The aim is to find the pressure at which Si6GeSn (R3m) has a lattice parameter a of 7.88 Å, to within 0.01 Å. The runs use PET-MAD-S 1.6 in UPET. Only the settings 0, 1, 2 and 3 GPa are available, so the search is limited to these values.

Run one is at 0 GPa. It gives 7.94 Å. So far the result is too high. We know that pressure usually shortens the lattice parameters, so the next run uses 1 GPa. It gives 7.90 Å. The value moved toward the target without reaching it, so we continue to 2 GPa and get 7.87 Å. This is within the tolerance, so the search ends here.